A target elastic constant C44 among crystals that contain germanium

The task: find one of 9 crystals that contain germanium whose elastic constant C44 is 17 GPa, within 3 GPa. We calculate candidates one by one with MACE-MPA-0 in MACE 0.3.16. Earlier calculations give the volume per atom of each candidate. The table lists them.

| candidate | structure | volume per atom (Å³) |
|---|---|---|
| Ge3Sn2Te4Se | R3m | 29.47 |
| Ge3Sn3P8 | R-3m | 22.01 |
| MgGeAsN | P3m1 | 18.21 |
| Ta3Co3SiGe2 | P-6 | 13.81 |
| Co5Si3Ge2 | P4/mmm | 11.08 |
| Mg3Si2GeAs6 | P31m | 25.72 |
| Ti3Pt3Si2Ge | P-6 | 15.22 |
| Ni3Si2Ge | Pmm2 | 12.08 |
| Si9Ge | I-4m2 | 20.68 |

The choice follows a trend from earlier results for crystals that contain germanium: a larger volume per atom mostly comes with a lower elastic constant C44.

1. The search begins with Ti3Pt3Si2Ge, at an elastic constant C44 of 96 GPa.
2. This is too high. So we pick a crystal with a larger volume per atom: Mg3Si2GeAs6, with 25.72 Å³. It gives 13 GPa.
3. Too low. Ge3Sn3P8 has a smaller volume per atom, 22.01 Å³. Its result is 15 GPa.

This is within the tolerance of the target, and the search stops after three runs.